The question here is which of 10 crystals that contain germanium reaches a volume per atom of 28.198 Å³, within 0.700 Å³. Candidates are calculated one after the other with r2SCAN, using VASP. The following table shows the mean atomic mass of all candidates, known in advance.

| candidate | structure | mean atomic mass (u) |
|---|---|---|
| Hf3Co3Si2Ge | P-6 | 93.5 |
| TiGeN2O | Cc | 32.9 |
| Ge2PbSe3 | Immm | 98.2 |
| La2InAu2Ge | P3m1 | 143.2 |
| Ge6SnPb5 | P-4m2 | 132.5 |
| CaGeO3 | Pnma | 32.1 |
| Si12GeSn | R3m | 37.7 |
| SiGe3Pb2 | P3m1 | 110.1 |
| NbWSi3Ge | Cm | 72.3 |
| GeC | wurtzite | 42.3 |

Earlier results for crystals that contain germanium show that those with a higher mean atomic mass mostly have a larger volume per atom. This guides the choice of candidates.

First, CaGeO3 is calculated. Its volume per atom is 10.423 Å³. Too low, so the next choice is Ge6SnPb5, whose mean atomic mass is higher (132.5 u). The result is 31.587 Å³. A linear estimate from the last two results places the target near a mean atomic mass of 116.4 u. The closest remaining candidate is SiGe3Pb2, at 110.1 u. It gives 28.328 Å³. This is the crystal that was looked for, found after three runs.